The target is a strain normal to the plane of 0.578 % for BaSn2PbO6 (Amm2), with a tolerance of 0.100 %. The setting to be varied is the biaxial strain in the (001) plane. All runs use PBE in Quantum ESPRESSO 7.5. Only the settings -1.6, -0.8, +0.8 and +1.6 % can be computed. Values between them are not available.

At -1.6 %, the starting point, the value is 1.060 %. So far the result is too high. It is known that a crystal that is stretched in a plane usually gets thinner across it. The search therefore moves to +0.8 %. The value there is -0.506 %. Drawing a straight line through the last two points, we expect the target near -0.86 %. The run at -0.8 %, the nearest setting, gives 0.517 %. The result is close enough to 0.578 %. The search is complete after three runs.